### The effective electron mass of crystals that contain yttrium and the search for a target value

The task was to find which of 14 crystals that contain yttrium had an effective electron mass of 0.315 mₑ, within 0.020 mₑ. The effective electron mass was calculated with LAK in VASP for one candidate at a time. Before these calculations, all structures had been relaxed with PBEsol. Earlier calculations had given the band gap for each candidate, as shown in the following table.

```
candidate  structure  band gap (eV)
Y2ZrHfO7          Cm           4.82
Y2ScAlN4        C2/m           0.92
YSc2AlN4          Pm           2.21
Y2Sc2GaN5         Cm           1.34
Y2ScGaN4        C2/m           1.22
YAs3O8            Cm           1.82
YAlO3           Imma           5.14
LuYSi2O7          C2           5.49
YAl4InN6        P3m1           2.29
YGaInN3         C2/m           1.35
YSc2InN4      I4/mmm           1.21
YAlGa2N4          Pm           2.12
Y2ScInN4        C2/m           1.56
LaYGa2O6       I-42m           4.26
```

Among crystals that contain yttrium, a larger band gap had mostly come with a larger effective electron mass in earlier results, so this trend was followed when picking candidates.

The search began with LuYSi2O7. Its effective electron mass came out as 0.514 mₑ.

Since the result was above the target, I moved to a smaller band gap and took LaYGa2O6 (4.26 eV). This gave 0.748 mₑ.

Contrary to the rule of thumb, the result for LaYGa2O6 was further from the target. So the band gap was not all that counted, and I carried on with the search. To bring the value down, a candidate with a smaller band gap was needed. The choice was YAlGa2N4, at 2.12 eV, and its result was 0.223 mₑ.

A straight line through the last two results put the target at a band gap of about 2.50 eV. Of the remaining candidates, YAl4InN6 came closest, with 2.29 eV, and it gave 0.321 mₑ.

This identified the crystal that had been sought, so no more candidates were checked.